# What biaxial strain in the (0001) plane gives AlCu (WC type) the wanted Fermi velocity

For AlCu (WC type) I look for the biaxial strain in the (0001) plane that brings the Fermi velocity to 8.231 ×10⁵ m/s, give or take 0.010 ×10⁵ m/s, using LDA in VASP 6.6.1. I can only run the calculations at 0, +0.8, +1.6 and +2.4 %.

First run at +2.4 %: 7.961 ×10⁵ m/s. Result of the first run too low, and that run used the extreme setting at its end of the range. So I can only move one way. +0.8 % gives 8.136 ×10⁵ m/s. A straight line through the last two runs reaches the target at about -0.07 %. The nearest available setting is 0 %, which gives 8.231 ×10⁵ m/s. That is inside the tolerance, and I need no further runs.